### Ta2HgMo (Heusler): the pressure required for a given volume per atom

The question was at which pressure the volume per atom of Ta2HgMo (Heusler) reaches 17.47 Å³, within 0.05 Å³. It was answered by calculations with r2SCAN in the unnamed code. Only 0, 4, 8 and 12 GPa are available as settings for these runs.

At 0 GPa, the first run gave 17.78 Å³. So far the value is too high. The next setting, 4 GPa, was picked on the side indicated by the fact that pressure lowers the volume per atom, and it gave 17.45 Å³. This agrees with the target of 17.47 Å³ within the tolerance. In total, two runs were made.